**Finding the pressure that gives BaTaTe3 (P6_3/mmc) the wanted mean nearest-neighbour distance**

We look for the pressure at which BaTaTe3 (P6_3/mmc) has a mean nearest-neighbour distance of 2.94 Å, within 0.01 Å, and run PET-OMAD-S calculations in UPET to find it. We can run the calculations only at 0, 1.5, 3 and 4.5 GPa.

Our first run uses 0 GPa and returns 2.98 Å.

With the value too high, we turn to 1.5 GPa, because pressure usually brings the atoms closer together. This run gives 2.96 Å.

Fitting a straight line to the last two runs puts the target near 3.0 GPa. We take 3 GPa, the closest setting, which yields 2.94 Å.

With this result inside the tolerance, the search is complete.